Here we have 15 crystals of space group Cm, and we want the one whose mean nearest-neighbour distance is 2.4337 Å, within 0.0300 Å. We'll compute mean nearest-neighbour distance candidate by candidate with MACE-MPA-0 in MACE 0.3.16.

We already have the mean atomic mass for every candidate, listed below.

<table>
<tr><th>candidate</th><th>mean atomic mass (u)</th></tr>
<tr><td>AlGa2In2Sb5</td><td>100.5</td></tr>
<tr><td>VMo2Si5Ge</td><td>50.7</td></tr>
<tr><td>Al4SbAs2P</td><td>51.3</td></tr>
<tr><td>AlGaInAs3</td><td>72.7</td></tr>
<tr><td>TaWN2</td><td>98.2</td></tr>
<tr><td>Si5Sn2C</td><td>48.7</td></tr>
<tr><td>Y2ScGaN4</td><td>43.6</td></tr>
<tr><td>Al5BP3N3</td><td>23.4</td></tr>
<tr><td>FeCo5</td><td>58.4</td></tr>
<tr><td>TiW3Si5</td><td>82.2</td></tr>
<tr><td>Al7InN8</td><td>26.0</td></tr>
<tr><td>Y2ZrSiO7</td><td>37.2</td></tr>
<tr><td>Al3GaO6</td><td>24.7</td></tr>
<tr><td>Ga2In2BiP3</td><td>83.9</td></tr>
<tr><td>Al2InAsP2</td><td>50.9</td></tr>
</table>

So to pick the next candidate, we lean on what earlier results show for crystals of space group Cm: those with a higher mean atomic mass mostly have a larger mean nearest-neighbour distance.

First up is AlGa2In2Sb5: 2.7152 Å.

The value being too high, the search turns to AlGaInAs3, which has a lower mean atomic mass (72.7 u). Its calculated value is 2.5138 Å.

A linear estimate from the last two runs points to a mean atomic mass of around 61.6 u. So next is FeCo5, at 58.4 u, and the result is 2.4710 Å.

Fitting a straight line through the last two results, we'd want a mean atomic mass of roughly 45.9 u. Y2ScGaN4 comes closest among the rest at 43.6 u. It gives 2.1820 Å.

The linear estimate from the last two results says mean atomic mass should be about 56.5 u. We take Al4SbAs2P, with 51.3 u, the closest left, and get 2.4444 Å.

That's within the tolerance of the target, so we have found our crystal.